## Search for a specified formation energy among crystals that contain bismuth

This memo describes a search among 12 crystals that contain bismuth for one with a formation energy of -2.4149 eV/atom, within 0.0700 eV/atom. Candidates are calculated one by one with r2SCAN in the unnamed plane-wave code.

The table below lists the volume per atom of each candidate, as known from earlier calculations.

<table>
<tr><th>candidate</th><th>volume per atom (Å³)</th></tr>
<tr><td>Ca6SiBiN2 (Fm-3m)</td><td>22.57</td></tr>
<tr><td>Bi5SbAs6 (Cm)</td><td>29.30</td></tr>
<tr><td>BiPS4 (Cmcm)</td><td>26.28</td></tr>
<tr><td>ScBiO3 (R32)</td><td>13.99</td></tr>
<tr><td>Al2BiAs (P3m1)</td><td>27.25</td></tr>
<tr><td>La4Pt4BiSb3 (P-43m)</td><td>26.94</td></tr>
<tr><td>Lu2BiN (P4/nmm)</td><td>21.80</td></tr>
<tr><td>CuBiS2 (Pnma)</td><td>22.00</td></tr>
<tr><td>Ga2In2Bi3As (Pmm2)</td><td>32.63</td></tr>
<tr><td>CaHgBiF (P4/nmm)</td><td>23.17</td></tr>
<tr><td>Bi2IBrO2 (Pmn2_1)</td><td>24.48</td></tr>
<tr><td>NiBi (NiAs type)</td><td>19.23</td></tr>
</table>

For crystals that contain bismuth, earlier results indicate that the formation energy is mostly higher where the volume per atom is larger. This trend is used to select the next candidate. The initial candidate is Lu2BiN, which gives -1.4442 eV/atom. The result lies above the target, so ScBiO3 is taken next because of its smaller volume per atom of 13.99 Å³. It gives -2.4492 eV/atom. This crystal meets the target of -2.4149 eV/atom within the tolerance and is the one sought.